This section looks for one among 11 crystals that contain zirconium with a density of 9.142 g/cm³, within 0.300 g/cm³. Candidates are calculated one at a time with PBEsol in VASP 6.6.1.

The mean atomic mass is already known for all candidates. It is given in the table below.

| candidate | structure | mean atomic mass (u) |
|---|---|---|
| NaZr2AlO6 | Pmm2 | 32.84 |
| ZrTiS4 | R-3m | 44.56 |
| ZrHf3C4 | Pmmm | 84.34 |
| ZrTaWC3 | P-3m1 | 82.01 |
| ZrCuMoO6 | P4_2nm | 38.52 |
| Zr2Si | P-62m | 70.18 |
| ZrHfC2 | Fd-3m | 73.43 |
| ScZr5GaTe2 | Amm2 | 91.78 |
| Zr3Hf2In | P-6m2 | 124.25 |
| ZrHfPb2O6 | P4/mmm | 78.01 |
| BaZrAl2O6 | P2_1/m | 37.85 |

Among crystals that contain zirconium, the mean atomic mass and the density mostly rise together. So a higher mean atomic mass points to a higher density. This guides the next choice.

ZrTaWC3 is the first candidate. Its density is 12.136 g/cm³.

The result is too high. The next candidate is ZrTiS4, with a lower mean atomic mass of 44.56 u. It gives 4.322 g/cm³.

On a straight line through the last two points, the target lies at a mean atomic mass of about 67.66 u. Zr2Si, with 70.18 u, is nearest among those left. Its result is 6.040 g/cm³.

Since this is too low, ZrHfPb2O6 is chosen next. Its mean atomic mass, 78.01 u, is higher. It gives 9.227 g/cm³.

This crystal fits. Four runs were made in all.